Pressure needed for a given density in LuYAl2O6 (P4/mmm)

Which pressure gives LuYAl2O6 (P4/mmm) a density of 7.000 g/cm³, to within 0.020 g/cm³? MACE-MPA-0 runs in MACE 0.3.16 settle this. Only the settings 0, 4, 8 and 16 GPa are available for runs.

The search starts at 0 GPa, which gives 6.870 g/cm³. The result so far is too low. As pressure raises the density, the search moves to 4 GPa, which yields 7.005 g/cm³.

The result is close enough to 7.000 g/cm³, and the search is complete after two runs. Interpolation between the runs puts exactly 7.000 g/cm³ at about 3.85 GPa.